# The pressure at which GaMo3 (Pm-3n) reaches a target lattice parameter a

Target: a lattice parameter a of 4.8945 Å for GaMo3 (Pm-3n), within 0.0010 Å, reached by adjusting the pressure. Method: LDA, in SIESTA. The possible settings for a run are limited to 0, 1.5, 3 and 4.5 GPa, so the answer has to be found among these values.

Run 1 is made at 3 GPa. It gives 4.8764 Å. Because pressure usually shortens the lattice parameters, a result that is too low tells us which side to search next. The protocol takes 1.5 GPa and obtains 4.8858 Å.

A linear estimate from the last two points puts the target near 0.1 GPa, so the run is made at 0 GPa, the closest setting available, and gives 4.8947 Å. The deviation from the target is now within the tolerance. The search therefore ends after three runs.